# Tuning the density of Sc5GaN6 (C2/m) by share of Sc replaced by Al

Goal: find the share of Sc replaced by Al at which the density of Sc5GaN6 (C2/m) reaches 4.716 g/cm³, within 0.002 g/cm³. Calculated with PET-OMAD-S in UPET. Settings are limited to 0, 20, 60, 80 and 100 %. Other values cannot be run.

Initial setting 20 %. Got 4.794 g/cm³. Value too high so far. Direction unknown, so tried 60 %. Got 4.723 g/cm³.

Right direction, not far enough. Next: 100 %. It gives 4.709 g/cm³. A line through the last two points hits the target near 80 %. Closest option is 80 %. Got 4.721 g/cm³. Target 4.716 g/cm³ sits between 80 % and 100 %. No available setting in between. Neither result is within the tolerance. Closest: 80 %, 4.721 g/cm³. Straight-line estimate for the target: about 88 %.